The aim was a volume per atom of 19.022 Å³ for TaMoS4 (P-6m2), within 0.070 Å³, by adjusting the biaxial strain in the (0001) plane. All runs were PBE+D3(BJ) calculations in VASP. The calculations can only be run at -1.5, 0, +1.5 and +3 %.

Starting at +1.5 %, I obtained 18.512 Å³.

So far the value had come out too low. As stretching a crystal usually gives it more volume, the sensible next step was +3 %, and that run gave 18.998 Å³. That falls within the tolerance, so no further runs were needed.